**Searching crystals that contain indium for a target longitudinal speed of sound**

The aim is to find, among 10 crystals that contain indium, one with a longitudinal speed of sound of 4.2 km/s, within 0.1 km/s. Candidates are calculated one by one with GFN1-xTB in tblite 0.8.0. The candidates and their known mean atomic masses:

```
candidate          mean atomic mass (u)
Al5InAsP5 (R3)                     40.0
Al2Ga2InP5 (Cm)                    46.3
GaInP2 (Cm)                        61.6
Al4GaInAs6 (C222)                  61.8
In6As3P2N (P31m)                   82.5
In4AsP3 (P-43m)                    78.4
Al2GaIn3P6 (P3m1)                  54.5
AlGa2In3P6 (P31m)                  58.1
AlGa3In2P6 (P3m1)                  54.3
Al2In3P5 (R3m)                     55.3
```

The choice draws on earlier results for crystals that contain indium: there, a higher mean atomic mass usually comes with a lower longitudinal speed of sound.

1. The search starts with AlGa2In3P6, which gives 5.3 km/s.
2. A higher mean atomic mass should lower the result, so In4AsP3 (78.4 u) follows and gives 4.4 km/s.
3. Since the result lies above the target, In6As3P2N comes next, with a higher mean atomic mass of 82.5 u. Its value is 3.9 km/s.

The search closes here. From the results and the rule used to pick candidates, the wanted mean atomic mass lies between 78.4 u and 82.5 u, and none of the untried crystals has a value in that range. Closest so far: In4AsP3, with 4.4 km/s.